Calculations with LDA in CP2K 2026.2 are used to find the biaxial strain in the (0001) plane at which SiGe3 (P3m1) has an in-plane stress of 1.36 GPa, within 0.30 GPa. Only the settings -1.5, -0.75, +0.75 and +1.5 % are available for runs.

The initial calculation is performed at −1.5 % and yields −3.23 GPa.

The value obtained so far is too low. Since more stretching needs more tensile stress, +0.75 % was run next, and 1.46 GPa was obtained.

The target of 1.36 GPa is thereby met within the tolerance. No further runs are needed.

Exactly 1.36 GPa is estimated, by interpolation, to be reached at about +0.702 %.